# Dependence of the volume per atom of Pb5SeS4 (C2/m) on the biaxial strain in the (001) plane and search for a target value

The question addressed here is which biaxial strain in the (001) plane yields a volume per atom of 26.65 Å³ for Pb5SeS4 (C2/m), within 0.08 Å³. It is answered by r2SCAN calculations in VASP. The set of settings for which runs are possible is limited to -1.5, 0, +1.5 and +3 %.

The initial run is performed at 0 % and gives 27.21 Å³.

The last value was found to be too high. This points to the side of -1.5 %, because stretching a crystal usually gives it more volume, and a value of 26.70 Å³ was obtained with that setting. This result meets the target within the tolerance. The search was accordingly concluded, two runs having been made in all.